# Screening crystals that contain aluminium for a target band gap

Which of these 8 crystals that contain aluminium has a band gap of 1.74 eV, within 0.20 eV? We calculate the band gap one candidate at a time, using r2SCAN+D3(BJ) in GPAW. Structures were not relaxed in these runs. They had been relaxed earlier with PBE. The table lists the known mean atomic mass of each candidate.

```
candidate,mean atomic mass (u)
AlSb (rock salt),74.4
Al2SbAs (P-4m2),62.7
Al2O3 (R-3c),20.4
Al3GaO6 (R3),24.7
MgAl2O4 (spinel),20.3
Al6Sb2AsP3 (C2),47.8
AlInSbAs (Pmn2_1),84.6
Al2Ga3As3P2 (Imm2),55.0
```

In earlier results for crystals that contain aluminium, mean atomic mass and band gap mostly move in opposite directions. A higher mean atomic mass points to a smaller band gap. The next candidate is picked on that basis.

Run 1 is Al3GaO6. The band gap comes out at 5.31 eV. Above target. Next candidate: Al2Ga3As3P2, whose mean atomic mass is higher at 55.0 u. Result: 1.75 eV. The target was 1.74 eV. This crystal meets it, so the search stops.